We have 9 crystals that contain aluminium. We want one with an effective hole mass of 0.833 mₑ, give or take 0.050 mₑ. Each candidate is calculated in turn with PBEsol in SIESTA. For each candidate, earlier calculations provide the band gap. These values are collected below.

| candidate | band gap (eV) |
|---|---|
| Al2GaP3 (P3m1) | 1.43 |
| Al2GaAsP2 (I-4m2) | 1.42 |
| Sc3AlInN5 (Cm) | 1.18 |
| SrZrAl2O6 (P4/mmm) | 1.69 |
| KAlF4 (I-4m2) | 6.44 |
| LiMg2AlSe4 (I-42m) | 2.78 |
| YAl4GaN6 (P3m1) | 2.53 |
| LuAlO3 (R3c) | 5.14 |
| YAl2InO6 (Imm2) | 2.21 |

Among crystals that contain aluminium, a larger band gap mostly goes with a larger effective hole mass. Earlier results show this. It guides which candidate to try next.

The search begins with LiMg2AlSe4, which gives 0.619 mₑ. The last result is too low. So the next candidate has a larger band gap: LuAlO3, at 5.14 eV. It gives 0.866 mₑ. This is the crystal we were looking for. Its result matches the target, 0.833 mₑ.